The aim was to find the share of Hg replaced by Mg at which the density of CdHg3Te3S (Pmm2) reached 6.778 g/cm³, within 0.100 g/cm³. This was determined by calculations with MACE-MPA-0 in MACE. Only the settings 0, 33.3, 66.7 and 100 % were open to calculation.

At 33.3 %, the starting point, the result was 5.861 g/cm³. The result was too low, and by itself it could not show the direction to take. A run at 100 % followed and gave 3.889 g/cm³. A linear estimate from the last two runs gave about 2 %, and the calculation was therefore made at 0 %, the nearest setting, yielding 6.817 g/cm³. The target of 6.778 g/cm³ was thereby met within the tolerance, and the search ended after three runs.